**Controlling the minimum direct gap of AlGaIn2O6 (P-6m2) by biaxial strain in the (0001) plane**

At what biaxial strain in the (0001) plane does the minimum direct gap of AlGaIn2O6 (P-6m2) reach 2.108 eV within 0.010 eV? Runs with PBE in Quantum ESPRESSO 7.5 settle this. Calculations are available only at -2.25, -1.5, -0.75 and 0 %, so the answer must be chosen from these settings.

The first run, at 0 %, gives 1.949 eV. The value from the first run, made at a limiting setting, falls below the target. The search therefore continues on the only side left, where −0.75 % gives 2.008 eV.

The last two points, joined by a straight line, meet the target at roughly −2.02 %. The closest available setting is −2.25 %, with a result of 2.136 eV. With the target bracketed by the runs at −2.25 % and −0.75 %, the next run at −1.5 % yields 2.070 eV. With 2.108 eV lying between the results for the adjacent settings −2.25 % and −1.5 %, and neither result within the tolerance, no setting qualifies. The result for −2.25 %, 2.136 eV, is the closest. Linear interpolation suggests about −1.93 % as the setting that would reach the target.